## Which share of Si replaced by Ge gives Si3SnO8 (Pmmm) the lattice parameter c we want?

The goal is to find the share of Si replaced by Ge that brings the lattice parameter c of Si3SnO8 (Pmmm) to 6.296 Å, with a tolerance of 0.010 Å. Each run is a MACE-MPA-0 calculation in MACE. The settings you can choose from are 0, 33.3, 66.7 and 100 %, and nothing in between can be run.

The calculation at 33.3 % comes out at 6.344 Å. We are above the target. To find out which direction helps, we run at 66.7 % as well, which gives 6.408 Å. Drawing a straight line through the last two results, we expect the target at about 8 %. We run at the closest available setting, 0 %, and get 6.300 Å. The result is within the tolerance, and the search is finished after three runs.

To keep track, every run mentioned above is listed here in the order in which it was made.

| share replaced (%) | c (Å) |
|---|---|
| 33.3 | 6.344 |
| 66.7 | 6.408 |
| 0 | 6.300 |